Using VASP with LAK, we search for the strain along [0001] under uniaxial stress that brings the transverse strain of YGa2 (P6/mmm) to 0.58 % within 0.05 %. The accessible settings are restricted to -3, -1.5, +1.5 and +3 %.

The run at +1.5 % returns −0.19 %. The current value is too low, and a crystal that is stretched in one direction usually shrinks across it. The search therefore moves to −1.5 %, with 0.26 %.

From a straight line through the last two points, the target lies near −3.6 %. The run at −3 %, closest to it, yields 0.60 %. With this result within tolerance, the search for 0.58 % ends.